# Pressure required for a specified lattice parameter c in TiAl (P4/mmm)

The task is to determine the pressure that brings the lattice parameter c of TiAl (P4/mmm) to 3.954 Å within 0.004 Å. All runs use PBEsol in GPAW. Runs are available only at the following settings: 0, 2, 4, 6 and 8 GPa.

Run 1 at 0 GPa: 4.031 Å. Value so far: too high. Known behaviour: pressure usually shortens the lattice parameters. Next setting: 2 GPa, result 4.010 Å. Drawing a straight line through the last two points puts the target near 7.3 GPa. The run at 8 GPa, the closest available setting, gives 3.953 Å. The target of 3.954 Å is met within tolerance, and the search stops here.